# Target volume per atom of GaCuSe2 (I-42d): search over strain along [110] under uniaxial stress

The volume per atom of GaCuSe2 (I-42d) is to reach 21.688 Å³, within 0.010 Å³, by choice of the strain along [110] under uniaxial stress. Runs use PBEsol in VASP. Calculations can be run at 0, +1, +2 and +3 % only.

The first run, at +1 %, gives 21.608 Å³. So far the result is too low, and because stretching a crystal usually gives it more volume, the search moves to +2 %: 21.691 Å³. That is close enough to the target, so the search stops here.